The question was which of 10 crystals of space group I-4m2 that contain selenium had a static permittivity of 9.23, within 0.06. The static permittivity was calculated for one candidate at a time with PBEsol in VASP.

The minimum direct gap of each candidate, known from earlier calculations, was as follows.

```
candidate	minimum direct gap (eV)
Zn2BeSeS2	2.32
Mg3Te2Se	2.09
MgZn2Se2S	1.83
Mg2Zn3SeS4	2.30
Mg3Se2S	2.66
MgZn2Te2Se	1.35
MgZn2Se3	1.57
MgZn2SeS2	1.93
Mg2Zn2CdSe5	1.36
Mg3TeSe2	2.03
```

The choice of candidates followed earlier results for crystals of space group I-4m2 that contain selenium, in which a larger minimum direct gap mostly came with a lower static permittivity. The search began with MgZn2Se2S, which gave 8.90. To raise the value, MgZn2Se3 was calculated next, its minimum direct gap being 1.57 eV and thus smaller. The result was 9.19. As this crystal met the target of 9.23, it was taken as the result of the search.